To find the biaxial strain in the (100) plane at which Ti8N5 (P-4m2) has a density of 5.100 g/cm³ (within 0.005 g/cm³), I did a series of GFN1-xTB runs with tblite. The set-up only allows runs at -1.5, -0.75, 0, +0.75 and +1.5 %, so I can't check any intermediate values.

To begin with I did a run at 0 % and got 5.128 g/cm³. Because stretching a crystal usually lowers its density, a value that is too high tells you which side of the range to search. I therefore went to +0.75 % and got 5.102 g/cm³. That falls within the tolerance, so no further runs were needed.